The aim of this search is to find the biaxial strain in the (001) plane at which the mean nearest-neighbour distance of Hf5GeN8 (I-4) reaches 1.983 Å, within 0.001 Å. The question is answered with PBE calculations in the unnamed plane-wave code. It should be kept in mind that the runs are restricted to the settings -2.25, -1.5, -0.75 and 0 %.

Starting at 0 %, the calculation returns 1.991 Å.

So far the value is too high. Since stretching a crystal usually moves its atoms apart, the next setting should lie on the side that corrects this, and -0.75 % was chosen. It gave 1.990 Å.

This moved towards the target without reaching it. Continuing in the same direction, a run at -1.5 % gives 1.986 Å.

Drawing a straight line through the last two runs places the target near -2.06 %. The closest setting that can be used is -2.25 %, and there the result is 1.983 Å.

The value now agrees with the target of 1.983 Å within the tolerance, and the search is complete after four runs.